## Biaxial strain in the (010) plane and the band gap of Si2GeSnO8 (Pm)

This section asks one question. What biaxial strain in the (010) plane gives Si2GeSnO8 (Pm) a band gap of 2.129 eV, within 0.020 eV? Runs with PBE in VASP settle it. Only the settings -2, -1, 0, +1 and +2 % are available for runs.

The first run, at +2 %, gives 1.775 eV. The search started from an extreme setting. That run gave a value that was too low. All remaining settings therefore lie on one side. The next choice was +1 %, which gave 1.870 eV. The last two runs define a straight line. It meets the target near -1.7 %. The nearest setting we can use is -2 %, which gives 2.263 eV. The last two runs suggest, on a straight line, about -1.0 %. So the next run is at -1 %, the nearest setting. It gives 2.116 eV. The result lies within the tolerance. No further runs are needed.